The density of AlGa3In4As2P6 (Pm) should reach 4.50 g/cm³, within 0.01 g/cm³. The biaxial strain in the (001) plane needed for this is found by GFN1-xTB calculations in tblite. Calculations are available only at -2.4, -1.6, -0.8 and 0 %.

A first run at -0.8 % gives 4.45 g/cm³. The result so far is too low. The search continues on the side indicated by the fact that stretching a crystal usually lowers its density, with -1.6 % giving 4.50 g/cm³. This is within tolerance of the target, 4.50 g/cm³, and the search ends after two runs.